For Al2S3 (R-3c), the share of Al replaced by In giving a transverse speed of sound of 3.38 km/s within 0.10 km/s is located with PBEsol calculations in the unnamed code. Runs are restricted to 0, 25, 50, 75 and 100 %, and no other settings can be used.

Starting at 25 %, the result is 3.59 km/s. The value is too high. To find which way to go, a run at 0 % is made, giving 4.39 km/s. Since the result moved away from the target, 50 % on the other side is taken next, with the result 3.10 km/s. The search ends without a match. The results for 25 % and 50 %, which are adjacent settings, bracket 3.38 km/s, yet both fall outside the tolerance. 25 % comes closest, at 3.59 km/s. Linear interpolation places the target at roughly 36 %.

For reference, the runs are tabulated below in the order of execution.

```json
[
  {"share replaced (%)": 25, "transverse speed of sound (km/s)": 3.59},
  {"share replaced (%)": 0, "transverse speed of sound (km/s)": 4.39},
  {"share replaced (%)": 50, "transverse speed of sound (km/s)": 3.10}
]
```